The task here is to find the pressure that brings the volume per atom of Au2S (Pn-3m) to 22.6 Å³, with a tolerance of 0.1 Å³. The answer comes from calculations with AM05 using VASP. Calculations are available only at the following settings: 0, 1.5, 3 and 6 GPa.

The search begins at 0 GPa, where the result is 24.1 Å³. The value so far is too high. Since pressure lowers the volume per atom, the next setting should lie on the side this indicates, so we try 3 GPa. It gives 23.2 Å³. If we draw a straight line through the last two results, it meets the target near 5.0 GPa. We run at 6 GPa, the closest setting available, and obtain 22.6 Å³. This is within the tolerance of the target, so the search ends here.

The following table gathers every run from this section, in the order in which it was performed.

| pressure (GPa) | volume per atom (Å³) |
|---|---|
| 0 | 24.1 |
| 3 | 23.2 |
| 6 | 22.6 |